Which thickness of a film with (100) faces brings the electron affinity of Ga2AsP (P-4m2) to 3.87 eV, within 0.04 eV, can be answered with HSE06@PBE calculations in GPAW 26.7.0, and that is what was done here. Before these calculations, all structures had been relaxed with PBEsol. Only 5.9, 9.8, 13.7 and 17.7 Å are available as settings for the runs.

Starting at 13.7 Å, the calculation yields 3.98 eV. That is too high, and since a single run does not show which way to go, a second run was made at 9.8 Å, giving 4.04 eV.

The change went the wrong way, so the next run is at 17.7 Å, on the other side. That yields 3.87 eV. That meets the target within the tolerance, so we can stop here.